**Crystals that contain silver: screening for a given bulk modulus**

Which of these 8 crystals that contain silver has a bulk modulus of 108.6 GPa, within 3.0 GPa? I calculated the bulk modulus with PET-OMAD-S in UPET, one candidate at a time.

For each candidate, the formation energy from earlier calculations is as follows.

\begin{tabular}{lrr}
\hline
candidate & structure & formation energy (eV/atom) \\
\hline
LiAgS & Pnma & -0.6125 \\
CuAgAu4Sn6 & R3 & -0.1432 \\
AgBr & zinc blende & -0.3593 \\
Li4CuAg3S4 & I-42m & -0.6855 \\
TiTaAg2 & P-6m2 & 0.1830 \\
CuAg2Sn & Pmm2 & 0.0144 \\
In3AgSbAsSe2 & Pm & -0.2298 \\
Cd2AgAu & Heusler & -0.1444 \\
\hline
\end{tabular}

The choice follows a trend seen earlier among crystals that contain silver, where a higher formation energy mostly goes with a higher bulk modulus.

I began with LiAgS and got 22.4 GPa.

To bring the value up I chose CuAg2Sn, with a higher formation energy (0.0144 eV/atom). It gives 101.7 GPa.

That is too low, so next is a crystal with a higher formation energy: TiTaAg2, with 0.1830 eV/atom. It gives 137.3 GPa.

After three runs, the search ends without a match. Going by the results so far and the rule I used to pick candidates, the crystal I am after should have a formation energy between 0.0144 eV/atom and 0.1830 eV/atom, but none of the untried candidates falls in that range. The closest I got was CuAg2Sn, at 101.7 GPa.